Using LDA in the unnamed plane-wave code, the density of BN (wurtzite) is calculated at several values of the share of N replaced by P until it comes to 3.06 g/cm³, within 0.03 g/cm³. Possible runs are restricted to the settings 0, 25, 50, 75 and 100 %.

Starting at 25 %, the value comes out as 3.39 g/cm³. Too high. One run alone does not tell which way to move, so a second run follows at 75 %, giving 3.15 g/cm³. A straight line through the last two runs reaches the target at about 94 %. The nearest available setting is 100 %, which gives 3.06 g/cm³. With this, the target 3.06 g/cm³ is met within the tolerance. The search is complete.